Calculations with PET-OMAD-S in UPET are used to find the biaxial strain in its plane at which CuSnO2 (single layer) has a film height of 1.44 Å. A deviation of up to 0.01 Å is accepted. The search is limited to the settings 0, +0.75, +1.5 and +2.25 %, since runs are possible there and nowhere else.

Starting at +2.25 %, the calculation gives 1.41 Å. The first run used a setting at one end of the range, and its result was too low. Only settings on one side of it remain. The next run uses +1.5 % and gives 1.44 Å. This result is close enough to the target, so no further run is needed.